The density of MgTi2NiO6 (R3) as a function of pressure

At what pressure would the density of MgTi2NiO6 (R3) reach 4.740 g/cm³, within 0.009 g/cm³? Calculations with PBEsol in VASP were used to find out. Only a fixed set of settings was available for the simulations: 0, 2.5, 5 and 7.5 GPa.

The initial run was made at 0 GPa and gave 4.563 g/cm³. With the current value too low, the search drew on a basic fact: pressure raises the density. Following it, the next run was made at 5 GPa and gave 4.681 g/cm³. Drawing a straight line through the two latest results suggested about 7.5 GPa. The nearest setting, 7.5 GPa, gave 4.736 g/cm³. That was close enough to 4.740 g/cm³, and the search ended after three runs.